Which of 9 crystals of space group R3 has an effective hole mass of 1.824 mₑ, within 0.090 mₑ? Calculations with r2SCAN in the unnamed code answer this, one candidate at a time. The band gap of each candidate is already known from earlier calculations and is listed in the following table.

| candidate | band gap (eV) |
|---|---|
| Si13Sn | 0.8 |
| Y2AlGaO6 | 5.7 |
| SrCa2Ga3Ge3H3 | 0.8 |
| LuAl3O6 | 5.9 |
| LaSc2GaO6 | 4.9 |
| Sc2AlInO6 | 4.5 |
| HfTiZn2O6 | 3.5 |
| LiV2HO6 | 2.4 |
| Ga5InN6 | 1.8 |

In earlier results for crystals of space group R3, the band gap and the effective hole mass have mostly risen together, so that a larger band gap points to a larger effective hole mass. This serves as a guide for the search.

A first calculation, for LuAl3O6, gives 2.450 mₑ. Being too high, this points towards a smaller band gap. The candidate Sc2AlInO6, with a band gap of 4.5 eV, gives 1.671 mₑ. On a linear estimate from the last two results, the target corresponds to a band gap of roughly 4.8 eV. The closest remaining candidate is LaSc2GaO6, at 4.9 eV, which yields 1.821 mₑ. This meets the target 1.824 mₑ within the tolerance, and the search among the crystals concludes after three runs.